We want to find the pressure at which Nb2Pb4O9 (P-3m1) has a band gap of 1.881 eV, within 0.030 eV. The runs are done with PBE in VASP. Keep in mind that calculations are available only at 0, 2, 4 and 8 GPa, so the answer has to be one of these settings.

Starting at 0 GPa, we find 2.426 eV.
Result of the first run, at an extreme setting: too high. Settings on one side are therefore excluded, and 2 GPa is run next. It gives 2.314 eV.
A linear estimate from the last two points puts the target near 9.7 GPa. We take the closest setting, 8 GPa, and obtain 1.885 eV.
This meets the target of 1.881 eV within the tolerance, so no further runs are needed.